The question is at which biaxial strain in the (001) plane the density of AlGa5N6 (Cm) equals 5.287 g/cm³, to within 0.020 g/cm³. It is answered by PBE calculations carried out in the unnamed plane-wave code. Runs are available only at the following settings: -2.4, -1.2, 0, +1.2 and +2.4 %.

Starting at -2.4 %, the result is 5.708 g/cm³.

The current result is too high. It is known that stretching a crystal usually lowers its density. Accordingly, -1.2 % is chosen next. Result: 5.601 g/cm³.

From a linear estimate the target lies at about +2.3 %. At +2.4 %, the nearest available setting, the value is 5.301 g/cm³.

The result agrees with the target of 5.287 g/cm³ within the tolerance. The search is complete after three runs.

Runs, in chronological order:

| strain (%) | density (g/cm³) |
|---|---|
| -2.4 | 5.708 |
| -1.2 | 5.601 |
| 2.4 | 5.301 |